Finding the pressure that gives YB2 (P6/mmm) a target lattice parameter c

Runs with PBEsol in VASP are used to find the pressure at which the lattice parameter c of YB2 (P6/mmm) equals 3.7676 Å within 0.0040 Å. Calculations are available only at the following settings: 0, 4, 8 and 12 GPa.

The first run, at 0 GPa, gives 3.8216 Å. So far the result is too high. It is known that pressure usually shortens the lattice parameters. The search therefore continues with 4 GPa and obtains 3.7944 Å. From the last two runs, a linear estimate gives about 7.9 GPa. The closest available setting, 8 GPa, yields 3.7696 Å. Here the result meets the tolerance, and the search ends.